At what pressure does the Drude plasma energy of CaSi (Cmcm) come to 3.07 eV, give or take 0.01 eV? This search answers the question with PBEsol calculations run in VASP. Runs are available at 0, 2, 4, 6 and 8 GPa and at no other settings.

The first run, at 0 GPa, gives 3.03 eV. With the starting setting at the edge of what is available and its result below the target, the search can only proceed in one direction. It moves to 2 GPa, where the calculation returns 3.07 eV. That is within the tolerance, and the search stops here, after two runs in total.